# Biaxial strain in the (001) plane as a control on the density of Sr2FeO3F (P4/nmm)

For Sr2FeO3F (P4/nmm), we search for the biaxial strain in the (001) plane that yields a density of 4.77 g/cm³ within 0.01 g/cm³, running MACE-MPA-0 calculations in MACE. Only the settings -0.5, 0, +0.5 and +1 % enter the calculations, so the answer must come from among them.

We begin at −0.5 % and obtain 4.86 g/cm³. The value so far is too high. Since stretching a crystal usually lowers its density, the search moves to +0.5 %, which gives 4.80 g/cm³.

From the last two runs, a linear estimate gives about +1.00 %. The nearest setting we can use is +1 %, which yields 4.77 g/cm³. With this result inside the tolerance, the search concludes.